For 11 point defects in crystals that contain antimony, the defect formation energy is calculated with PBE in VASP, candidate by candidate, until one reaches 1.821 eV within 0.200 eV.

Earlier calculations give the maximum shift of a host atom of each candidate, listed below.

```
candidate     crystal structure                                                     defect  max. shift of a host atom (Å)
Al6SbAs4P                  P3m1                 As vacancy (site 3 of 4), cell of 47 atoms                            0.6
CoSbS                     P2_13                           S interstitial, cell of 25 atoms                            1.5
AlGaSbP                     R3m                        Sb-on-Ga antisite, cell of 28 atoms                            0.3
Na2MnZnSb2                P-4m2                               Zn vacancy, cell of 23 atoms                            0.3
LaSb                  rock salt                          Sb interstitial, cell of 33 atoms                            0.3
Sb2As2Te3Se3                  –  As-on-Se antisite (next to 1 Sb), sheet, cell of 30 atoms                            0.2
SnBiSbTe4                     –                 Bi-on-Sn antisite, sheet, cell of 28 atoms                            0.1
Li4VSbO6                     C2                           O interstitial, cell of 37 atoms                            0.9
BiSbTe2Se                     –                 Bi-on-Se antisite, sheet, cell of 20 atoms                            0.2
Li2NbSbO6                    R3                               Nb vacancy, cell of 39 atoms                            0.4
B2SbAs                    P-4m2                               Sb vacancy, cell of 31 atoms                            0.8
```

In point defects in crystals that contain antimony, the defect formation energy is mostly higher when the maximum shift of a host atom is larger, as earlier results show. The search uses this trend to pick candidates.

1. First calculated is the S interstitial in CoSbS. Its defect formation energy comes out as 3.334 eV.
2. Since the value is above the target, a crystal with a smaller maximum shift of a host atom is chosen next. This is the O interstitial in Li4VSbO6, at 0.9 Å, and it gives 1.745 eV.

The O interstitial in Li4VSbO6 meets the target of 1.821 eV with 1.745 eV, after two runs.